### Searching crystals of space group P4mm that contain selenium for a target mean nearest-neighbour distance

This page records a search among 10 crystals of space group P4mm that contain selenium for a mean nearest-neighbour distance of 2.7451 Å (tolerance 0.0090 Å). Calculations were done one by one with r2SCAN+rVV10 in the unnamed code.

This table gives the mean atomic mass of each candidate, known before the search.

```
candidate    mean atomic mass (u)
CdGeSe2                        86
CdSnSe2                        97
GePbSe2                       109
Pb2SeS                        131
CdPbSe2                       119
ZrHfSi2SeS                     73
Cu2Bi2SeSO2                    86
ZrHfSi2Se2                     81
ZnGeSe2                        74
GeSnSe2                        87
```

Among crystals of space group P4mm that contain selenium, a higher mean atomic mass has mostly gone with a larger mean nearest-neighbour distance in earlier results, so I let that guide which candidate to try.

The first candidate is CdPbSe2, and its mean nearest-neighbour distance comes out as 2.7676 Å.

That is too high, so next is a crystal with a lower mean atomic mass: GePbSe2, with 109 u. It gives 2.7620 Å.

By a straight line through the two latest results, the target lies near a mean atomic mass of 79 u. So next is ZrHfSi2Se2, at 81 u: 2.6673 Å.

Since the result is below the target, I picked GeSnSe2, with a higher mean atomic mass of 87 u. Its result is 2.7238 Å.

Too low. I moved to CdSnSe2, whose mean atomic mass is higher at 97 u, and got 2.7416 Å.

That matches the target of 2.7451 Å within the tolerance, so this crystal is the one, found after five runs.